We want to find the share of I replaced by Br at which BiI (C2/m) has a lattice parameter b of 4.316 Å, give or take 0.005 Å. To find it, we run MACE-MPA-0+D3(BJ) in MACE 0.3.16. We can only run the calculation at a fixed set of settings, namely 0, 25, 50, 75 and 100 %.

So first we try 50 %. That gives 4.354 Å. That's over the target, and a single run doesn't show the direction. So we try 0 %, and that gives 4.396 Å. If we draw a straight line through the last two runs, it reaches the target at about 95 %. The nearest setting we can use is 100 %, and that gives 4.298 Å. Using a straight line through the two latest runs, we'd expect the target at about 82 %. We run the nearest setting, 75 %, and get 4.316 Å. This is close enough to the target of 4.316 Å, and we can stop.

To keep track, the table below lists every run so far in the order it was carried out.

| share replaced (%) | b (Å) |
|---|---|
| 50 | 4.354 |
| 0 | 4.396 |
| 100 | 4.298 |
| 75 | 4.316 |